Among 12 crystals that contain molybdenum, we want one whose volume per atom comes to 20.39 Å³, within 0.20 Å³. Calculations run one candidate at a time with rev-vdW-DF2 in VASP 6.6.1. We already have the mean atomic mass for all candidates, as listed below.

<table>
<tr><th>candidate</th><th>structure</th><th>mean atomic mass (u)</th></tr>
<tr><td>VWMo2Se8</td><td>Pmm2</td><td>88</td></tr>
<tr><td>Mo3As2P</td><td>P-62c</td><td>78</td></tr>
<tr><td>WMoSeS3</td><td>R3m</td><td>76</td></tr>
<tr><td>ReWMo2S8</td><td>Cm</td><td>68</td></tr>
<tr><td>MoSe2</td><td>Pa-3</td><td>85</td></tr>
<tr><td>PtMoS4</td><td>P2/m</td><td>70</td></tr>
<tr><td>Mo2Se3S</td><td>P3m1</td><td>77</td></tr>
<tr><td>ReMo3Te4S4</td><td>Pm</td><td>93</td></tr>
<tr><td>TiMoSnS6</td><td>Cm</td><td>51</td></tr>
<tr><td>VMo3Te3Se5</td><td>P3m1</td><td>93</td></tr>
<tr><td>MoBiI</td><td>P-6m2</td><td>144</td></tr>
<tr><td>TiTa2Mo2Se10</td><td>P3m1</td><td>93</td></tr>
</table>

For crystals that contain molybdenum, earlier calculations suggest that the mean atomic mass and the volume per atom tend to rise together: a higher mean atomic mass mostly means a larger volume per atom. That guides which candidate to try.

The first candidate is ReMo3Te4S4, and its volume per atom comes out as 21.23 Å³.

The result is too high, so the next mean atomic mass should be lower. MoSe2 has 85 u. It gives 20.39 Å³.

This crystal meets the requirement, which finishes the search after two runs.